**Screening crystals that contain magnesium by band gap**

Among 15 crystals that contain magnesium, we seek one whose band gap is 3.20 eV, to within 0.10 eV. Runs in VASP with LAK give the band gap candidate by candidate. The crystal structures come from an earlier relaxation with PBE. For every candidate, the mean atomic mass is known in advance:

| candidate | mean atomic mass (u) |
|---|---|
| Rb2CaMgF6 (Fm-3m) | 34.9 |
| MgSe (rock salt) | 51.6 |
| MgZnSe2 (R3m) | 61.9 |
| Mg2AsI (R3m) | 62.6 |
| MgIn2SbP (P6_3mc) | 81.3 |
| MgCdSn2O6 (R3) | 47.0 |
| MgTlPtSi (P6_3mc) | 113.0 |
| MgRh2Sn (Heusler) | 87.2 |
| Mg3Te2S (I-4m2) | 60.0 |
| MgSnAs2 (Ima2) | 73.2 |
| MgIrSb2 (R3m) | 115.0 |
| Mg2ZnCdO4 (R3m) | 36.3 |
| CaMgSn2 (P4/mmm) | 75.5 |
| MgSnP2 (Ima2) | 51.2 |
| MgO (Pm-3n) | 20.2 |

Earlier results for crystals that contain magnesium show a trend: as the mean atomic mass grows, the band gap mostly falls. This trend steers the choice of the next candidate.

The search begins with Mg2AsI, whose band gap is 1.44 eV. The result stays under the target. The next candidate, Mg2ZnCdO4, has a lower mean atomic mass (36.3 u) and gives 2.14 eV. The result falls short of the target. We move to a lower mean atomic mass and pick MgO (20.2 u), which gives 3.22 eV. This crystal meets the target of 3.20 eV. The search ends after three runs.